This section searches for the pressure that gives HfTaC2 (P4/mmm) a volume per atom of 11.510 Å³, with a tolerance of 0.040 Å³. All runs use PBE, as implemented in CP2K. Calculations are available only at 0, 5, 10, 15 and 20 GPa.

We start at 0 GPa, which gives 11.705 Å³.

Given that pressure lowers the volume per atom and that the present value is too high, the next run uses 5 GPa. Its result is 11.507 Å³.

This meets the target of 11.510 Å³ within the tolerance, and no further runs are needed.